Which of 10 films that contain silicon has an ionisation energy of 4.3 eV, within 0.1 eV? I calculate the ionisation energy one candidate at a time with RPBE in SIESTA. All calculations start from structures relaxed with PBEsol. Earlier calculations give the band gap of each candidate:

```
candidate      crystal structure             film  band gap (eV)
ZnSiN2(11-20)               R-3m            5.6 Å            1.4
Si2GeC(010)                   Cm            6.8 Å            0.3
SiO2(100)                   P2_1            8.7 Å            5.5
Si3Sn(11-20)                 R3m  6.1 Å, H-capped            1.6
Al4SiO8(001)                C2/m           22.1 Å            2.7
Sr2Si(010)                  Pnma           10.2 Å            0.5
Si3Ge2(100)                 C2/m  9.8 Å, H-capped            1.1
Si2Ge3Sn(100)              I-4m2  8.1 Å, H-capped            1.0
SiC(10-10)                P6_3mc  5.3 Å, H-capped            3.3
Si3N4(0001)               P6_3/m            4.4 Å            1.2
```

Within films that contain silicon, earlier results link a larger band gap to a higher ionisation energy in most cases. I let this steer the search.

The first candidate is Si3Ge2(100), and its ionisation energy comes out as 4.5 eV. Above the target, so the next candidate should have a smaller band gap. Si2Ge3Sn(100), at 1.0 eV, gives 4.3 eV. It matches the target of 4.3 eV, and I stop after two runs.